### Which strain along [001] under uniaxial stress gives Ga2Se3 (Cc) the wanted uniaxial stress

At which strain along [001] under uniaxial stress does the uniaxial stress of Ga2Se3 (Cc) reach -1.029 GPa, within 0.200 GPa? We answer this with r2SCAN calculations in VASP 6.6.1. Only the settings -2, -1, +1 and +2 % can be computed, and the search is restricted to them.

At +1 %, the first result is 0.726 GPa. The current result is too high, and more stretching needs more tensile stress. The search accordingly continues with -1 % and obtains -0.739 GPa. The value moved toward the target without reaching it. At -2 %, further on, the result is -1.496 GPa. The search ends without a match. Settings -2 % and -1 % are neighbours, and their results enclose -1.029 GPa, yet both fall outside the tolerance. Closest is -1 % at -0.739 GPa. Linear interpolation puts the target near -1.4 %.